### On the strain along [0001] under uniaxial stress required for a given uniaxial stress of Zn5SeS4 (R3m)

Calculations with Stillinger-Weber, performed in LAMMPS, are used to determine the strain along [0001] under uniaxial stress at which Zn5SeS4 (R3m) attains a uniaxial stress of −1.52 GPa, to within 0.20 GPa. The set of settings at which calculations were possible is limited to -2, -1, +1 and +2 %.

The starting point is −1 %, for which the calculation returns −0.90 GPa.

The search has so far produced a value that is too high. As more stretching needs more tensile stress, the next run is made at −2 %, which returns −1.90 GPa. The search ends without a suitable setting. Although −1.52 GPa lies between the results for −2 % and −1 %, which are adjacent among the available settings, both fall outside the tolerance. Of these, −2 % comes closest, giving −1.90 GPa, and a straight line between the two results would reach the target near −1.6 %.